The task: find the biaxial strain in the (100) plane at which the mean nearest-neighbour distance of Zr3Ge3N8 (C2) comes to 1.9110 Å, within 0.0004 Å. The runs use SevenNet-l3i5 in SevenNet. Each run must use one of the listed settings. These are -1, -0.5, 0, +0.5 and +1 %.

The first run, at -0.5 %, gives 1.9061 Å. Here the result is too low. It is known that stretching a crystal usually moves its atoms apart. Following this, we try +0.5 %. It yields 1.9101 Å. Right direction, too short a step. We go on to +1 % and get 1.9121 Å. So no available setting works. The neighbours +0.5 % and +1 % bracket 1.9110 Å, but both results fall outside the tolerance. +0.5 % is closest, with 1.9101 Å. A straight line through the two results meets the target at roughly +0.73 %.